The question is at which thickness of a film with (0001) faces the minimum direct gap of AlGaO3 (R-3) comes to 5.566 eV, within 0.010 eV. The runs use HSE06@PBE in GPAW. Before these calculations, the structures had been relaxed with PBEsol. Only the settings 4.4, 8.8, 13.3 and 17.7 Å can be computed.

The search starts at 17.7 Å. The result is 5.601 eV.

Run 1 was at an end of the available range. The value was too high. The search continues on the one remaining side. Setting 13.3 Å gives 5.566 eV. This is within the tolerance. The search ends.